## Determination of the number of layers at which Ge2SeS (P2_1/m) attains a specified mean nearest-neighbour distance

The aim is a mean nearest-neighbour distance of 2.4856 Å (tolerance 0.0006 Å) for Ge2SeS (P2_1/m), to be reached by adjusting the number of layers. All runs are carried out with VASP 6.6.1 at the rev-vdW-DF2 level. The available settings are restricted to 1, 2, 3 and 4 layers.

The first run, at 4 layers, gives 2.4871 Å. The first run was made at an extreme of the available settings, and the value obtained was too high. Only the settings on one side therefore remain, and 3 layers is taken next. It gives 2.4855 Å. The target of 2.4856 Å is thus reached at 3 layers, with 2.4855 Å.